Target: a mean nearest-neighbour distance of 2.049 Å for Ga2PN (R3m), with a tolerance of 0.001 Å. The setting to vary is the strain along [0001] under uniaxial stress, and the calculations use LDA in SIESTA. Only the settings -2.4, -1.6, -0.8 and 0 % are available, so the search is limited to these values.

We start at 0 % and get 2.057 Å. Because stretching a crystal usually moves its atoms apart and the current value is too high, the next setting to try is −1.6 %. This yields 2.049 Å. That result is close enough to the target of 2.049 Å, and we stop after two runs.